The aim is an in-plane stress of 5.312 GPa for Ga2O3 (Pbcn), within 1.000 GPa. The biaxial strain in the (001) plane required is searched for with PBEsol in VASP. Calculations are available for -2.4, -1.2, +1.2 and +2.4 % only.

The first calculation, at −1.2 %, results in −5.221 GPa. The result is too low, and more stretching needs more tensile stress. The next setting is therefore +1.2 %, for which 4.695 GPa is obtained. This result lies within the tolerance, so no further runs are made.